For NaSn2BiO6 (P4mm), the question is which pressure yields a mean nearest-neighbour distance of 2.095 Å within 0.001 Å. Calculations with r2SCAN, carried out in VASP, provide the answer. Calculations are available only at the following settings: 0, 1.5, 3 and 4.5 GPa.

We begin at 0 GPa, where the calculation yields 2.106 Å. The current value is too high, and the physics offers a clear guide here: pressure usually brings the atoms closer together. Following this, the search turns to 1.5 GPa, where the value is 2.100 Å. From a linear estimate based on the last two runs, the target should lie near 2.8 GPa. A run at the nearest available setting, 3 GPa, gives 2.095 Å. With the result now inside the tolerance, the search ends. It required three runs in all.

All runs mentioned in this section appear in the table below, listed chronologically.

```
pressure (GPa)  mean nearest-neighbour distance (Å)
0                                             2.106
1.5                                           2.100
3                                             2.095
```